Finding the biaxial strain in the (001) plane that gives Na2PtH6 (Fm-3m) a chosen volume per atom

The aim is to find the biaxial strain in the (001) plane at which the volume per atom of Na2PtH6 (Fm-3m) reaches 10.783 Å³, within 0.020 Å³. Calculations with rVV10 in Quantum ESPRESSO 7.5 answer this. Runs could be carried out at 0, +1, +2 and +3 % and at no other setting.

The first run, at 0 %, gives 10.651 Å³.

The last result was too low. The correction follows from the fact that stretching a crystal usually gives it more volume. The next run was made at +1 %. This gave 10.784 Å³. The target was 10.783 Å³, and this result lies within the tolerance. The search therefore ends.